My question here is simple: what biaxial strain in the (100) plane brings the effective electron mass of BaSrHf2O6 (Pmm2) to 0.57 mₑ, give or take 0.01 mₑ? To find out, I ran PBEsol calculations in CP2K. The atomic positions and cells had been relaxed with PBE before I ran these calculations. Only the following settings could be computed: 0, +1, +2 and +3 %.

I began with +2 %, which gives 0.52 mₑ. Too low, but a single run does not show which way the value moves. A second run at 0 % gives 0.46 mₑ.

Fitting a straight line to the last two runs points to about +3.7 %. The nearest setting, +3 %, gives 0.57 mₑ. This falls within the tolerance, and I stopped there.